Which of 14 crystals of space group Cmmm has a maximum zone-centre phonon frequency without LO shift of 209.30 cm⁻¹, within 20.00 cm⁻¹? The maximum zone-centre phonon frequency without LO shift is calculated for one candidate at a time, with SevenNet-0 in SevenNet.

The table below gives the known mean atomic mass of every candidate.

```
candidate,mean atomic mass (u)
Cs3TaNb2O9,61
SiGeSn2O8,39
La2ScAl3O9,37
LiTa2AgO6,57
NbSeO,63
Ba3ZrNb2O9,56
FeNi6Pt,75
GePbSe4,99
Mo5B6,50
NbTeO,79
NbBiO4,61
NbSO,47
Nb3VO8,38
Hf3VO8,60
```

The search was guided by earlier results for crystals of space group Cmmm. In these, the maximum zone-centre phonon frequency without LO shift is mostly lower where the mean atomic mass is higher. The first calculation, for Ba3ZrNb2O9, gives 590.06 cm⁻¹. This is too high. A crystal with a higher mean atomic mass is next. This is NbTeO, with a mean atomic mass of 79 u. It gives 524.24 cm⁻¹. This exceeds the target. GePbSe4 is chosen next, since its mean atomic mass of 99 u is higher. The result is 205.29 cm⁻¹. This crystal is the one sought. The search needed three runs in total.